Strain along [110] under uniaxial stress and the transverse strain of MgCu4Sn (F-43m)

The strain along [110] under uniaxial stress is sought at which the transverse strain of MgCu4Sn (F-43m) comes to −0.486 %, to within 0.050 %. Runs use r2SCAN with VASP 6.6.1. The answer is limited to the computed settings, which are -2, -1, +1 and +2 %.

The first run, at +1 %, gives −0.235 %. The last result is too high. As a crystal that is stretched in one direction usually shrinks across it, the next candidate is +2 %, whose run gives −0.474 %. This value is close enough to −0.486 %, so no further runs are needed. Total: two runs.